Among 8 crystals with the cubic perovskite structure, we look for one whose degree of spin polarisation near the Fermi level equals 19.86 % to within 3.00 %. The degree of spin polarisation near the Fermi level is calculated with PBE in CP2K 2026.2, one candidate after another. All crystal structures had first been relaxed with PBEsol, and the calculations were then carried out on those structures. We already know the mean atomic mass of all the candidates, and it is given in the following table.

```
candidate  mean atomic mass (u)
KCrF3                     29.62
YFeO3                     38.55
SrFeO3                    38.29
YVO3                      37.57
LaMnO3                    48.37
InFeO3                    43.73
BaRuO3                    57.28
KCoF3                     31.01
```

Earlier results for crystals with the cubic perovskite structure show that those with a higher mean atomic mass mostly have a lower degree of spin polarisation near the Fermi level, and this guides our choice among the candidates. The first candidate is BaRuO3, and the calculation gives a degree of spin polarisation near the Fermi level of 0.98 %. Since the value is too low, the search turns to a lower mean atomic mass, choosing LaMnO3 (48.37 u). It gives 21.25 %. This crystal thus meets the target of 19.86 % within the tolerance, and the search is complete after two runs.